**Target formation energy: a search across crystals of space group C222**

Which of 8 crystals of space group C222 has a formation energy of -0.41 eV/atom, within 0.02 eV/atom? To answer this, I calculated the formation energy of one candidate after another with PBEsol in GPAW 26.7.0. Earlier calculations provide the volume per atom for each candidate, as listed in the following table.

| candidate | volume per atom (Å³) |
|---|---|
| Sr3CaSi8 | 21.73 |
| CoAgSn8 | 23.22 |
| HfW2Si6 | 14.12 |
| Al2B4P5N | 12.87 |
| AlGa3In2Sb6 | 23.98 |
| Ga4CdNiBi4 | 23.95 |
| Al8NiCuIr2 | 14.94 |
| TiC2O6 | 11.36 |

To choose among the candidates, I relied on earlier results for crystals of space group C222: in these, the formation energy is mostly higher where the volume per atom is larger. For the first candidate, AlGa3In2Sb6, the calculation gives 0.00 eV/atom. Since the result exceeds the target, the next candidate has a smaller volume per atom. I took CoAgSn8 (23.22 Å³) and obtained -0.07 eV/atom. To bring the result down, I turned to Sr3CaSi8, which has a smaller volume per atom of 21.73 Å³. Its result is -0.42 eV/atom. This crystal is therefore the one I was looking for.